At which pressure does the volume per atom of TiO2 (Pnma) reach 10.2 Å³, within 0.1 Å³? Calculations with HISS in the unnamed plane-wave code answer this. Calculations are available only at 0, 5, 10 and 20 GPa.

The first result, at 0 GPa, is 11.2 Å³.

10 GPa comes next and gives 10.2 Å³. It was chosen because the value so far is too high and pressure lowers the volume per atom.

This is within the tolerance, so the search ends after two runs.